### Finding the pressure at which SiS2 (CdI2 type) reached the volume per atom we wanted

The question was at which pressure the volume per atom of SiS2 (CdI2 type) would reach 16.69 Å³, within 0.10 Å³, and we answered it with rev-vdW-DF2 calculations in VASP 6.6.1. Only the settings 0, 2, 4 and 8 GPa are admissible for the calculations.

At 8 GPa, the starting point, the calculation gave 15.84 Å³. Since pressure lowers the volume per atom, and our value was too low, we went to 2 GPa next. It came out at 17.28 Å³. We drew a straight line through the last two points, which hit the target near 4.5 GPa. We ran at 4 GPa, the closest setting we had, and got 16.68 Å³. That fell inside the tolerance, and we were done after three runs.